Elastic constant C12 search among crystals of space group P-4m2

The elastic constant C12 of 13 crystals of space group P-4m2 is calculated one by one with PBEsol (Quantum ESPRESSO 7.5) until one reaches 23.1 GPa within 2.0 GPa. Known values of formation energy from previous calculations, per candidate:

| candidate | formation energy (eV/atom) |
|---|---|
| Ga2SbP | -0.19 |
| ScAl2Ga3N6 | -1.04 |
| GaBN2 | -0.66 |
| Ge3Sn | 0.04 |
| GaAlSb2 | -0.12 |
| Zn2TeSe | -0.50 |
| AlInP2 | -0.38 |
| HgCdSe2 | -0.37 |
| ZnCdO2 | -1.21 |
| ZnBeS2 | -0.94 |
| MgZnO2 | -2.06 |
| ZnHgS2 | -0.48 |
| Al2PN | -0.75 |

Previous results for crystals of space group P-4m2: higher formation energy, mostly lower elastic constant C12. Used to order the candidates.

HgCdSe2 first. Result 32.7 GPa. Above target, so higher formation energy next: GaAlSb2, formation energy -0.12 eV/atom, gives 21.6 GPa. This crystal fits. No further candidates checked.